The biaxial strain in the (001) plane at which the volume per atom of Fe2CoNi (P4/mmm) attains 11.78 Å³, within 0.01 Å³, was located by means of MACE-MPA-0 calculations in MACE 0.3.16. Runs are available at -1, -0.5, 0, +0.5 and +1 % and at no other settings.

The first calculation, at 0 %, gave 11.72 Å³. The next setting, +0.5 %, was selected on physical grounds: the value so far was too low, and stretching a crystal usually gives it more volume. This run gave 11.74 Å³. A straight line through the last two points reaches the target at about +1.50 %. The nearest available setting is +1 %, which gave 11.78 Å³. With this value inside the tolerance, the search was concluded.